**Determination of the strain along [100] under uniaxial stress that gives TaAlRu2 (P4/mmm) a prescribed transverse strain**

For TaAlRu2 (P4/mmm), the strain along [100] under uniaxial stress is sought at which the transverse strain equals -0.38 %, within 0.04 %. Calculations with PBE, carried out in VASP, provide the answer. It should be understood that results can be obtained solely at -1.5, -0.75, +0.75 and +1.5 %.

The search begins at -0.75 %, where the value obtained is 0.19 %.

The next run uses +1.5 % and gives -0.38 %. This setting was chosen because the value so far was too high, and a crystal that is stretched in one direction usually shrinks across it.

This result agrees with the target of -0.38 % within the tolerance, and the search ends after two runs.